Crystals of four elements screened by band gap

Which of 11 crystals of four elements has a band gap of 0.591 eV, within 0.080 eV? The band gap is calculated with SCAN+rVV10 in VASP 6.6.1, one candidate at a time.

The table below gives the mean nearest-neighbour distance of every candidate, taken from earlier calculations.

| candidate | structure | mean nearest-neighbour distance (Å) |
|---|---|---|
| Mg2GeSnAs4 | I-4 | 2.501 |
| GaBiTeO6 | P312 | 1.986 |
| ScInSeS | R3m | 2.729 |
| InBiTeS2 | Pm | 2.711 |
| CdAg2SiTe4 | I-42m | 2.625 |
| MgCd3Se2S2 | R3m | 2.549 |
| CuAu2PS4 | I-4 | 2.200 |
| Al3CuP2Se2 | P-4m2 | 2.373 |
| Al2GaInP4 | P3m1 | 2.380 |
| Ga4InSb4P | I-4 | 2.529 |
| CaSn2PbO6 | P4/mmm | 2.184 |

Earlier results for crystals of four elements show that those with a larger mean nearest-neighbour distance mostly have a smaller band gap. This guides the choice of the next candidate.

The first candidate is Mg2GeSnAs4. Its band gap comes out as 0.969 eV. Since the value is too high, MgCd3Se2S2 is chosen next for its larger mean nearest-neighbour distance, 2.549 Å. It gives 1.267 eV. Contrary to the rule of thumb, MgCd3Se2S2 takes the value away from the target. So the mean nearest-neighbour distance does not settle everything. The search proceeds. Since the value is too high, ScInSeS is chosen next for its larger mean nearest-neighbour distance, 2.729 Å. It gives 0.629 eV. This is the crystal the search was aiming for.